Search over biaxial strain in the (010) plane for a target mean nearest-neighbour distance in In4Te2SeS (Fmm2)

We search for the biaxial strain in the (010) plane at which the mean nearest-neighbour distance of In4Te2SeS (Fmm2) reaches 2.8358 Å within 0.0009 Å, computing each run with PBEsol in VASP 6.6.1. Runs are possible only at -1, 0, +1 and +2 %, and the search therefore stays within this set.

At 0 %, the first calculation yields 2.8283 Å. So far the value is too low. We know that stretching a crystal usually moves its atoms apart. The next run therefore uses +2 % and returns 2.8358 Å. With this result inside the tolerance around the target of 2.8358 Å, the search concludes after two runs.